# Setting the band gap of BaClF (P4/nmm) by adjusting the pressure

For BaClF (P4/nmm), I determine with r2SCAN calculations in GPAW 26.7.0 the pressure at which the band gap comes to 5.887 eV within 0.006 eV. For this question I was limited to 0, 1.5, 3 and 4.5 GPa.

I begin at 0 GPa, where I find 5.962 eV. I began at an extreme of the setting range and obtained a value above the target. That left settings on one side only, and I continued with 1.5 GPa, which yielded 5.925 eV.

Drawing a straight line through the two most recent results, I place the target at about 3.0 GPa. The calculation at 3 GPa, the closest setting available, yields 5.883 eV. The result agrees with 5.887 eV within the tolerance, which concluded the search. In total I made three runs.